Using PBEsol in VASP, we calculate the formation energy of one candidate after another from 13 crystals that contain barium until one comes within 0.10 eV/atom of −0.95 eV/atom. The following table shows the volume per atom of the candidates, as found in earlier calculations.

| candidate | structure | volume per atom (Å³) |
|---|---|---|
| Ba2Ag2BiAs | P-6m2 | 29.4 |
| BaAg2S2 | I4/mmm | 21.6 |
| Ba2Fe2H2Se2O | I4/mmm | 18.0 |
| BaIn2 | P4/nmm | 33.4 |
| BaLaSi4 | P2/m | 22.7 |
| Ba2TiPbO6 | Amm2 | 14.5 |
| BaSrZr2Se6 | P-6m2 | 26.8 |
| Ba2SrTi3O9 | Amm2 | 12.4 |
| BaSrHfNbO6 | F-43m | 13.7 |
| Ba4Cu4SbAsP2 | Imm2 | 24.3 |
| Ba2SrP2O8 | R-3m | 13.9 |
| BaSn2P2 | I4/mmm | 27.4 |
| BaIn2SnO6 | P4/mmm | 14.2 |

Earlier results for crystals that contain barium show that those with a larger volume per atom mostly have a higher formation energy. This guides the choice of the next candidate.

1. The search begins with BaLaSi4, for which the calculation gives −0.51 eV/atom.
2. That is too high, so the next candidate is a crystal with a smaller volume per atom: BaAg2S2, whose volume per atom is 21.6 Å³. It gives −0.90 eV/atom.

This is the crystal that was sought, so the search stops after two runs.